### Sifting through crystals of space group I4/mmm that contain carbon for a given elastic constant C12

There are 11 crystals of space group I4/mmm that contain carbon to choose from, and the target is an elastic constant C12 of 164.8 GPa, within 8.0 GPa. Each candidate gets its own PET-OMAD-S calculation in UPET.

Previous calculations supply the formation energy for all of the candidates, collected here.

```
candidate,formation energy (eV/atom)
ZrTa2C3,-0.801
Ti2VCN2,-1.466
Hf3BC2,-0.788
Cd4CCl4,-0.315
Sc2AlC2,-0.457
ZrTi2CN2,-1.553
Zr4Sb4C,-0.012
ScZr2C3,-0.709
Ta4NbC5,-0.679
CaC2,0.068
ZrTi2C3,-0.855
```

Earlier results for crystals of space group I4/mmm that contain carbon show that those with a higher formation energy mostly have a lower elastic constant C12, which helps guide the choice.

The first candidate is Sc2AlC2, and its elastic constant C12 comes out as 74.6 GPa.

To bring the value up, a crystal with a lower formation energy is chosen: ZrTi2C3, at −0.855 eV/atom. It gives 169.9 GPa.

This is the crystal the search was looking for, found after two runs.